Target: a mean nearest-neighbour distance of 3.23 Å for SrCaMg4 (P6_3mc), within 0.01 Å. Parameter: biaxial strain in the (0001) plane. Method: PBEsol in VASP 6.6.1. Settings other than -4.5, -3, -1.5 and 0 % cannot be run.

A first calculation at 0 % yields 3.29 Å. Given that the present value is too high and that stretching a crystal usually moves its atoms apart, the appropriate next setting is -3 %. It gives 3.23 Å. This is within the tolerance, and the search ends.